Search for a given density among crystals of the Cu3Au type

Calculations with PBE in SIESTA 5.4.2, done one candidate at a time, are used to find which of 8 crystals of the Cu3Au type has a density of 8.58 g/cm³ within 0.20 g/cm³.

The mean atomic mass of each candidate is already known:

```
candidate,mean atomic mass (u)
Pd3Rh,106
Li3Pd,32
InAu3,176
LuIn3,130
InAg3,110
InCu3,76
Ti3Sn,66
Ag3Au,130
```

Among crystals of the Cu3Au type, a higher mean atomic mass has mostly gone with a higher density in earlier results, and the search uses this to choose.

1. A first calculation, for Pd3Rh, yields 11.78 g/cm³.
2. Since the result exceeds the target, Ti3Sn follows, its mean atomic mass being lower at 66 u. The result is 5.99 g/cm³.
3. Linear estimate: a mean atomic mass near 84 u. The closest remaining candidate is InCu3, at 76 u, with a result of 8.68 g/cm³.

This crystal matches the target of 8.58 g/cm³ and is the one that was looked for. The search ends after three runs.